We want the thickness of a film with (111) faces at which the mean nearest-neighbour distance of Ta (bcc) comes to 2.7343 Å, give or take 0.0080 Å. Calculations with EAM in LAMMPS should tell us. We can run the calculations at 4.8, 10.5, 16.3 and 22 Å and at no other settings.

We start at 16.3 Å and get 2.7761 Å.

Since the result is too high and a single run gives no direction, we add a run at 10.5 Å, which gives 2.7357 Å.

The search ends here, since this is within the tolerance. Total: two runs.